For VN (NiAs type), the biaxial strain in the (0001) plane is sought at which the density of states near the Fermi level comes to 0.456 states/eV per atom, with a tolerance of 0.008 states/eV per atom. The runs are LDA calculations performed in FLEUR. All values refer to crystal structures that had been relaxed with r2SCAN in an earlier step. Runs can be performed at -3, -2, -1 and 0 % and at no other settings.

The search begins at 0 %, where the value is 0.522 states/eV per atom.
The search began at an extreme of the available settings. The value obtained there was too high, which leaves only settings on one side. Of these, -2 % is taken next and gives 0.404 states/eV per atom.
A straight line through the last two runs reaches the target at about -1.1 %. The nearest available setting, -1 %, gives 0.460 states/eV per atom.
The target, 0.456 states/eV per atom, is thus reached within the tolerance after three runs.